The question was at which pressure the density of Ni2SbAs (P-6m2) comes to 8.582 g/cm³, within 0.020 g/cm³. We answered it with PBE calculations in GPAW 26.7.0. The accessible settings are restricted to 0, 2, 4 and 8 GPa.

A first calculation at 0 GPa yielded 8.111 g/cm³. So far the result is too low. It is known that pressure raises the density. The search therefore moves to 2 GPa. There the value is 8.241 g/cm³. The last two runs define a straight line that meets the target at roughly 7.2 GPa. The nearest setting we could use was 8 GPa, and it gave 8.589 g/cm³. The target of 8.582 g/cm³ was met at 8 GPa, with 8.589 g/cm³, after three runs.